The search covers 16 crystals that contain selenium. Target: a formation energy of -0.8496 eV/atom, within 0.0500 eV/atom. Each candidate is calculated in turn, with PET-OMat-S+D3(BJ) in UPET. The table lists the volume per atom for each candidate. The values come from earlier calculations.

```
candidate	volume per atom (Å³)
Zn2SeS (Cm)	21.0
Ga2Se3 (Cc)	24.5
Mg4Te3Se (P-43m)	31.1
Bi2Te2Se (R-3m)	31.6
Mo2TeSe3 (P3m1)	20.8
Cs2Cd3SeN2 (P6/mmm)	36.1
Zr2HfSeS5 (P3m1)	22.2
As2Te2Se (R-3m)	25.7
In4Se3S (Cm)	28.5
Ga4TeSe3 (Cm)	25.9
Ga3InTeSe3 (P3m1)	27.0
MgSe (wurtzite)	25.9
Mg3Se2S (P-6m2)	19.3
W4Se3S5 (Cm)	18.4
W2SeS3 (Pm)	18.3
SnSeS (Cm)	24.3
```

Earlier results cover crystals that contain selenium. In these, the formation energy is mostly higher where the volume per atom is larger. The search uses this as a guide.

First up: Mo2TeSe3, with a calculated formation energy of -0.5646 eV/atom. The result is too high. Next is W2SeS3, with a smaller volume per atom (18.3 Å³). It gives -0.8505 eV/atom. The result matches -0.8496 eV/atom. This crystal is the answer.